The aim is to find the pressure at which NiCuPdSn (F-43m) has a density of 10.31 g/cm³, within 0.02 g/cm³. Method: SCAN in VASP. Runs are possible only at the following settings: 0, 2.5, 5 and 7.5 GPa.

A run at 5 GPa yields 10.44 g/cm³.

The value so far is too high. Since pressure raises the density, the next setting is 2.5 GPa. It gives 10.30 g/cm³.

That result is close enough to 10.31 g/cm³. The search stops after two runs.

Between the runs, the target of 10.31 g/cm³ lies at about 2.68 GPa.